## Searching among crystals of three elements for a crystal with a chosen band gap

The aim is to find which of 12 crystals of three elements has a band gap of 1.861 eV, within 0.200 eV, calculating one candidate at a time with TASK in VASP. Relaxation of the structures had been done with HSE06 before this step.

The mean atomic mass is already known for each candidate and is listed below.

```json
[
  {"candidate": "Sr3CdO4", "structure": "Pm-3m", "mean atomic mass (u)": 55},
  {"candidate": "ZnSiAs2", "structure": "I-42d", "mean atomic mass (u)": 61},
  {"candidate": "GaAsO3", "structure": "R3m", "mean atomic mass (u)": 39},
  {"candidate": "Mg6SeS5", "structure": "P-62m", "mean atomic mass (u)": 32},
  {"candidate": "PbTiO3", "structure": "P4mm", "mean atomic mass (u)": 61},
  {"candidate": "HfSiO4", "structure": "F-43m", "mean atomic mass (u)": 45},
  {"candidate": "AlBN2", "structure": "R3m", "mean atomic mass (u)": 16},
  {"candidate": "LuGaO3", "structure": "R-3c", "mean atomic mass (u)": 59},
  {"candidate": "Na3PSe4", "structure": "I-43m", "mean atomic mass (u)": 52},
  {"candidate": "MgSiO3", "structure": "R-3", "mean atomic mass (u)": 20},
  {"candidate": "ZrSnO4", "structure": "I4_1md", "mean atomic mass (u)": 46},
  {"candidate": "Zr3SnO8", "structure": "Immm", "mean atomic mass (u)": 43}
]
```

Guiding the choice is a rule from earlier results for crystals of three elements: as mean atomic mass rises, band gap mostly falls. Starting with MgSiO3, the calculation gives 8.867 eV. Since the result is above the target, ZnSiAs2 is chosen next for its higher mean atomic mass of 61 u. Its result is 1.977 eV. That matches 1.861 eV closely enough, so the search stops after two runs.